Picking a crystal from the crystals of space group Pnma by its minimum direct gap

I am searching 12 crystals of space group Pnma for a minimum direct gap of 1.17 eV, within 0.10 eV, calculating one candidate at a time with PBE in VASP. From earlier calculations I already have the volume per atom of each candidate:

\begin{tabular}{lr}
\hline
candidate & volume per atom (Å³) \\
\hline
KSn3P3 & 29.5 \\
BaF2 & 18.8 \\
BaCO3 & 17.4 \\
Sc2PbS4 & 21.9 \\
Li2HIO & 19.6 \\
Sr2ZnS3 & 24.0 \\
CuBiS2 & 22.5 \\
TaAsO5 & 16.3 \\
Zn2BrN & 18.8 \\
SnS & 25.7 \\
HfPbS3 & 24.8 \\
YHO2 & 12.2 \\
\hline
\end{tabular}

Among crystals of space group Pnma, a larger volume per atom has mostly gone with a smaller minimum direct gap in earlier results, so I let that guide the choice. I started with Zn2BrN and got 1.97 eV. Too high. I moved to Sc2PbS4, whose volume per atom is larger (21.9 Å³), and got 1.76 eV. The result is above the target, so I picked Sr2ZnS3, with a larger volume per atom of 24.0 Å³. Result: 2.43 eV. Against the rule of thumb, Sr2ZnS3 took the result further from the target, which shows the volume per atom is not all that matters. To bring the value down I chose SnS, whose volume per atom of 25.7 Å³ is larger. Its result is 1.11 eV. Close enough to 1.17 eV. This is the one.